# Finding the pressure that gives NiCu2Sn (F-43m) the wanted lattice parameter a

We look for the pressure at which NiCu2Sn (F-43m) has a lattice parameter a of 5.9981 Å, within 0.0090 Å, and run PBE calculations in VASP 6.6.1 to find it. We can run the calculations only at 0, 5, 10 and 15 GPa.

At 0 GPa, the first calculation yields 6.0712 Å. So far the result is too high. We know that pressure usually shortens the lattice parameters, so the next run uses 10 GPa and gives 5.9399 Å.

The linear estimate from the last two runs points to about 5.6 GPa, so we run the nearest setting, 5 GPa, and get 5.9999 Å. The result falls within the tolerance, and we stop after three runs.